Identifying, among crystals that contain oxygen, a crystal with a given longitudinal speed of sound

To find which of 11 crystals that contain oxygen reaches a longitudinal speed of sound of 5.757 km/s to within 0.070 km/s, candidates were calculated in turn using SevenNet-0 as implemented in SevenNet.

Values of the volume per atom from earlier calculations are available for all candidates and are given in the table.

| candidate | structure | volume per atom (Å³) |
|---|---|---|
| Mg4HfTiO8 | P222_1 | 11.52 |
| Mg2Zn2SiGeO8 | Imm2 | 10.22 |
| TaNbIn2O8 | P2 | 12.58 |
| Li7InO4 | C2/m | 12.94 |
| ZrHfTiSiO8 | P2 | 12.32 |
| BaSnO3 | cubic perovskite | 14.69 |
| Sr2ZrRuO6 | P4/mmm | 13.78 |
| SiGeSn2O8 | Pmmm | 10.82 |
| TaNbRuO6 | C2/m | 11.78 |
| LiTa2AgO6 | Cmmm | 12.13 |
| ZrGeO4 | Pmmm | 11.70 |

In earlier results for crystals that contain oxygen, the longitudinal speed of sound mostly falls as the volume per atom rises, and this relation guided which candidate came next.

The first candidate is SiGeSn2O8, whose longitudinal speed of sound comes out as 7.558 km/s. As the value is above the target, Li7InO4 is chosen next for its larger volume per atom of 12.94 Å³, and it gives 4.686 km/s. From the last two results, a linear estimate points to a volume per atom of about 12.15 Å³. Among the crystals not yet calculated, LiTa2AgO6 lies nearest, at 12.13 Å³, and gives 5.778 km/s. Its result meets the target of 5.757 km/s within the tolerance, which identifies it as the crystal sought.